The question is at which biaxial strain in the (0001) plane the in-plane stress of TiMo3CN3 (P3m1) reaches -5.890 GPa, within 1.000 GPa. I answer it with vdW-DF-cx calculations in SIESTA 5.4.2. Keep in mind that the setup allows -1.6, -0.8, +0.8 and +1.6 % and nothing else.

The first run, at -1.6 %, gives -12.508 GPa. So far the value comes out too low. I choose +0.8 % next because more stretching needs more tensile stress, and it gives 5.695 GPa. The linear estimate from the last two runs puts the target at about -0.73 %. At -0.8 %, the closest setting I can use, the value is -5.998 GPa. That result is close enough to -5.890 GPa, and the search ends after three runs.